I searched 11 crystals of two elements for a longitudinal speed of sound of 4.086 km/s, allowing 0.100 km/s. The calculations were made with MACE-MPA-0 in MACE 0.3.16, one candidate after another. The known values of mean atomic mass for the candidates are these:

| candidate | mean atomic mass (u) |
|---|---|
| GaPt3 (Cu3Au type) | 163.7 |
| ZnPt3 (Cu3Au type) | 162.7 |
| Ni7Cu (Fm-3m) | 59.3 |
| Co4Rh (Immm) | 67.7 |
| KAs2 (cubic Laves) | 63.0 |
| NiS (rock salt) | 45.4 |
| Co3Pd (C2/m) | 70.8 |
| NbP4 (P4/mmm) | 43.4 |
| MgO (wurtzite) | 20.2 |
| MnPd3 (Cu3Au type) | 93.5 |
| V5Mo3 (P4/mmm) | 67.8 |

To choose the next candidate, I relied on earlier results for crystals of two elements: those with a higher mean atomic mass mostly show a lower longitudinal speed of sound.

Starting with NiS, I obtained a longitudinal speed of sound of 6.060 km/s. The result being too high, the next candidate was MnPd3, which has a higher mean atomic mass (93.5 u). It gave 4.628 km/s. As the value was too high, I moved to ZnPt3, whose mean atomic mass of 162.7 u is higher. It gave 4.020 km/s. This is the crystal I was looking for, so the search ends here.